Selecting from crystals that contain phosphorus by band gap

The task is to find, among 12 crystals that contain phosphorus, one whose band gap is 2.00 eV within 0.04 eV. Calculations use G0W0@HSE06 in VASP 6.6.1, one crystal at a time. The structures used here were relaxed with r2SCAN in advance. The mean atomic mass of each candidate is already known:

```
candidate,structure,mean atomic mass (u)
AlInAsP,P3m1,61.92
In2CdGeP4,I-42m,67.32
Ga3InP4,P-43m,55.99
Ga2InAs2P,Imm2,72.51
B3SbAsP,Cm,43.35
Ge2PN3,P2_1,36.38
BP,zinc blende,20.89
Si2PN3,P2_1,21.53
ZnSnP2,P-4m2,61.51
B6AsP5,Cm,24.55
BP,wurtzite,20.89
Zn2Sn2As3P,C2,77.99
```

Guide for crystals that contain phosphorus, from earlier results: a higher mean atomic mass mostly comes with a smaller band gap. The search starts with Si2PN3, which gives 3.34 eV. Too high. Next comes Ga2InAs2P, with a higher mean atomic mass of 72.51 u, giving 1.63 eV. On a straight line through the last two points, the target lies near a mean atomic mass of 61.48 u. ZnSnP2 (61.51 u) is nearest and yields 1.50 eV. This runs against the rule of thumb: ZnSnP2 lands further from the target. Mean atomic mass is not the only factor. To bring the value up, B3SbAsP follows, whose mean atomic mass of 43.35 u is lower. Result: 1.41 eV. The result for B3SbAsP moved away from the target, against the rule of thumb. Mean atomic mass is not all that counts. The search goes on. To bring the value up, B6AsP5 follows, whose mean atomic mass of 24.55 u is lower. Result: 2.05 eV. Above the target. A higher mean atomic mass is tried with Ge2PN3 (36.38 u), which gives 2.00 eV. That matches the target of 2.00 eV, so this is the crystal sought. The search ends after six runs.